Among 9 crystals that contain iridium, which one has a longitudinal speed of sound of 4.26 km/s (within 0.06 km/s)? We compute candidates singly with PET-OMAD-S in UPET.

Earlier calculations supply the volume per atom for all candidates. We list them in the table below.

| candidate | volume per atom (Å³) |
|---|---|
| Pt2Ir2Si3Ge (Pm) | 14.8 |
| VIr3 (Cu3Au type) | 13.6 |
| HfInIrRu (F-43m) | 16.4 |
| Y4Cu3Ir (Im-3m) | 19.8 |
| IrRu (WC type) | 13.7 |
| AlGa3Ir4 (Im-3m) | 13.7 |
| Pt3Ir (Cu3Au type) | 14.8 |
| NbRhIr2 (P4/mmm) | 14.5 |
| NiIrRu2 (P-6m2) | 12.9 |

For crystals that contain iridium, earlier results link a larger volume per atom mostly to a lower longitudinal speed of sound. We pick candidates with this in mind.

A first calculation for Pt3Ir yields 4.43 km/s. The value lies above the target, so the next candidate has a larger volume per atom: HfInIrRu at 16.4 Å³, giving 4.78 km/s. The result for HfInIrRu moves away from the target, against the rule of thumb, so the volume per atom is not all that counts. The search continues. Since the value is too high, we choose Y4Cu3Ir, with a larger volume per atom of 19.8 Å³, and obtain 4.25 km/s. This meets the target 4.26 km/s, so this crystal is the one we look for. The search ends after three runs.